**Search for a target maximum zone-centre phonon frequency without LO shift among crystals of three elements**

For 10 crystals of three elements, the question is which one reaches a maximum zone-centre phonon frequency without LO shift of 676 cm⁻¹ within 20 cm⁻¹. One candidate after another is calculated with PBEsol, using VASP. Earlier calculations give the mean nearest-neighbour distance of each candidate, as listed below.

```json
[
  {"candidate": "ScNbO4 (Cmmm)", "mean nearest-neighbour distance (Å)": 1.992},
  {"candidate": "Be4CdTe5 (I-4m2)", "mean nearest-neighbour distance (Å)": 2.477},
  {"candidate": "Al8SbAs7 (Pm)", "mean nearest-neighbour distance (Å)": 2.470},
  {"candidate": "Mg5ZnO6 (C2/m)", "mean nearest-neighbour distance (Å)": 2.102},
  {"candidate": "MgHfO3 (cubic perovskite)", "mean nearest-neighbour distance (Å)": 2.185},
  {"candidate": "KAlTe2 (I4/mcm)", "mean nearest-neighbour distance (Å)": 2.852},
  {"candidate": "IrSbS (P2_13)", "mean nearest-neighbour distance (Å)": 2.461},
  {"candidate": "BeSiN2 (I-42d)", "mean nearest-neighbour distance (Å)": 1.752},
  {"candidate": "TaNbO4 (Cmmm)", "mean nearest-neighbour distance (Å)": 2.013},
  {"candidate": "LiIn2Rh (Heusler)", "mean nearest-neighbour distance (Å)": 2.783}
]
```

Previous results show a trend within crystals of three elements: a larger mean nearest-neighbour distance mostly goes with a lower maximum zone-centre phonon frequency without LO shift. The search uses this to choose. As a starting point, IrSbS is calculated, giving a maximum zone-centre phonon frequency without LO shift of 356 cm⁻¹. Because the last result is too low, ScNbO4 is chosen next for its smaller mean nearest-neighbour distance, 1.992 Å. It yields 795 cm⁻¹. A straight line through the last two results places the target at a mean nearest-neighbour distance of about 2.119 Å. Of the remaining candidates, Mg5ZnO6 comes closest (2.102 Å), and it gives 628 cm⁻¹. According to a linear estimate from the last two results, the target corresponds to a mean nearest-neighbour distance of about 2.070 Å. The nearest remaining candidate is TaNbO4, at 2.013 Å, which yields 682 cm⁻¹. This crystal is therefore the one sought, and the search ends.